The question addressed here is at which strain along [110] under uniaxial stress the density of SnPb3Te3Se (P4/mmm) comes to 7.94 g/cm³, allowing a deviation of 0.01 g/cm³. Calculations with PBEsol, run in VASP 6.6.1, are used to answer it. The settings available for runs are -1, -0.5, 0, +0.5 and +1 %, and each run uses exactly one of them.

The initial run is made at 0 % and gives 7.90 g/cm³.

The value so far was too low, and since stretching a crystal usually lowers its density, the search moved to -1 %, which gave 7.97 g/cm³.

A straight line through the last two runs reaches the target at about -0.57 %. The nearest available setting is -0.5 %, and the run there gives 7.94 g/cm³.

As this lies within the tolerance of the target, the search ended at this point.